### Searching crystals that contain rhodium for a target formation energy

Goal of this workflow: among 13 crystals that contain rhodium, find one whose formation energy is within 0.09 eV/atom of -0.92 eV/atom. The candidates are calculated one at a time in VASP 6.6.1 at the PBE+U level. We already have the mean atomic mass of all candidates. Here it is:

```
candidate,mean atomic mass (u)
Gd2Rh5C4 (Fmmm),79.74
Gd2Rh9B4C2 (P6/mmm),76.94
Gd3Zn8Rh3 (Immm),93.11
Ba3NiRhO6 (R-3c),60.87
GdRh4C (P6/mmm),96.82
Gd2Rh3Si5 (Ibam),76.37
Zn4FeRhO7 (P6_3/mmc),40.94
GdHg3Rh3Ge4 (P-6m2),123.48
Ba2CrRhO5 (Fmmm),56.62
Gd6Ga8Rh7Sn8 (Fm-3m),109.36
RbCoRhF6 (Imma),40.14
Ba3VRhO6 (C2/c),60.17
LaGdHg4Rh2 (Cmcm),163.04
```

Previous results for crystals that contain rhodium show formation energy mostly increasing with mean atomic mass, so the candidates are chosen with that in mind.

1. For LaGdHg4Rh2, the first candidate, we get -0.39 eV/atom.
2. Above target. Going to a lower mean atomic mass, we calculate GdHg3Rh3Ge4 (123.48 u) and get -0.14 eV/atom.
3. The result for GdHg3Rh3Ge4 moved away from the target, against the rule of thumb, so mean atomic mass is clearly not the only thing that matters. We need to come down, so we try GdRh4C, whose mean atomic mass of 96.82 u is lower. The calculation gives -0.25 eV/atom.
4. Too high, so we pick a candidate with a lower mean atomic mass. Gd2Rh3Si5 has 76.37 u and gives -0.95 eV/atom.

That matches -0.92 eV/atom within the tolerance, so this crystal is the one, found after four runs.